At which biaxial strain in the (0001) plane does the band gap of GaAlN2 (P3m1) reach 2.715 eV, within 0.020 eV? I answer this question with PBEsol calculations in Quantum ESPRESSO. For this question, I am limited to -2.4, -1.2, 0, +1.2 and +2.4 %.

A run at 0 % comes first, and it yields 2.814 eV. The value is too high. With only one run I cannot tell in which direction to move, so I try -2.4 % next and obtain 2.884 eV. From the last two runs, a straight line suggests about +3.4 %. I take +2.4 %, the nearest available setting, which gives 2.507 eV. The target lies between the results at 0 % and +2.4 %, so I try +1.2 %, which lies between them. It gives 2.708 eV. This is within the tolerance, so the search ends here. An interpolation between the runs suggests that exactly 2.715 eV corresponds to about +1.12 %.

The following table gives all of these runs in the order in which I made them.

```
strain (%)  band gap (eV)
0                   2.814
-2.4                2.884
2.4                 2.507
1.2                 2.708
```